To find the biaxial strain in the (0001) plane at which Hf3Se2S4 (P-3m1) attains a band gap of 0.637 eV, within 0.010 eV, we performed a series of PBE+D3(BJ) calculations with VASP. Since runs are possible only at 0, +0.5, +1 and +1.5 %, the answer is restricted to these values.

The search started from +0.5 %, which gives a value of 0.561 eV.

Being too low, this result called for a second run to establish the direction of change. At 0 %, we obtain 0.488 eV.

The straight line defined by the last two results crosses the target at approximately +1.02 %, so the next run was made at +1 %, the nearest available setting. It yields 0.635 eV.

The result is thus within the tolerance, and the search concluded after three runs in total.